## Selection of a candidate from crystals that contain nitrogen on the basis of minimum direct gap

This section describes a search among 8 crystals that contain nitrogen for a minimum direct gap of 4.2 eV (tolerance 0.1 eV). Candidates were calculated sequentially with evGW0@PBEsol in VASP. The atomic positions and cell parameters used were those obtained from a previous r2SCAN relaxation. The mean atomic mass of each candidate is already known and is listed below.

```
candidate          mean atomic mass (u)
HfZnGa2N4 (I-42m)                  54.9
Si2GeSn3N8 (Cm)                    42.6
YSc2InN4 (Cm)                      43.7
ZnGa2SiN4 (I-42m)                  36.1
GaAl3N4 (P3m1)                     25.8
ZnGa2GeN4 (I-42m)                  41.7
CuBC4N4 (P-43m)                    17.8
ZnGa2SnN4 (I-42m)                  47.4
```

Earlier results for crystals that contain nitrogen show that those with a higher mean atomic mass mostly have a smaller minimum direct gap, and this trend was used to guide the choice of candidates. The first calculation, for ZnGa2SnN4, yields a minimum direct gap of 1.8 eV. As the result falls short of the target, we turned to GaAl3N4, whose mean atomic mass is lower (25.8 u). The calculated value is 5.1 eV. From the last two results, a linear estimate gives a mean atomic mass of approximately 31.7 u. Among the candidates not yet calculated, ZnGa2SiN4 (36.1 u) is nearest, and its value is 4.2 eV. The search thus ends with this crystal, whose value agrees with the target of 4.2 eV within the tolerance.